Here the search is over 14 crystals of three elements for a shear modulus of 82 GPa, allowing 3 GPa. The calculations are done one at a time with PBEsol+D3 in SIESTA. For each candidate we already have the volume per atom from earlier calculations:

```
candidate     structure  volume per atom (Å³)
Ag2SiF6           Fm-3m                 12.00
Zn2TeSe            P3m1                 25.25
AlCuO2             R-3m                  9.79
In3AsP2            Imm2                 26.30
KBiO3               R-3                 17.30
In2TeSe          P6_3mc                 31.72
AlAgO2             R-3m                 10.88
Ca2AsCl            R-3m                 24.99
Mg4SeO3           Pm-3m                 12.54
LiZnN      half-Heusler                  9.37
AlGa2As3           P3m1                 22.74
MgCdSe2             R3m                 26.94
ZnCdTe2            P3m1                 30.92
Zn2TeSe          Pmn2_1                 25.06
```

For crystals of three elements, earlier results show that those with a larger volume per atom mostly have a lower shear modulus. That helps decide which candidate to try next.

I started with AlGa2As3, whose shear modulus comes out as 42 GPa.

That falls short, so the next candidate is LiZnN, with a smaller volume per atom of 9.37 Å³. Its result is 81 GPa.

So this is the one, and the search ends after two runs.